Finding the biaxial strain in the (0001) plane that gives Si7Ge4SnC4 (P3m1) the volume per atom we want

Our goal here is a volume per atom of 17.169 Å³ for Si7Ge4SnC4 (P3m1), within 0.040 Å³. We vary the biaxial strain in the (0001) plane and calculate each setting with GFN1-xTB in tblite. We can only run calculations at -1.6, -0.8, 0, +0.8 and +1.6 %, so those are the settings we have to work with.

We start at -0.8 % and get 16.770 Å³. Right now we are too low. Here the physics helps: stretching a crystal usually gives it more volume. That points us to 0 %, which gives 16.958 Å³.

We take a linear estimate through the last two runs: about +0.90 %. The nearest available setting, +0.8 %, gives 17.151 Å³. Close enough: the result sits within the tolerance, so the search ends here.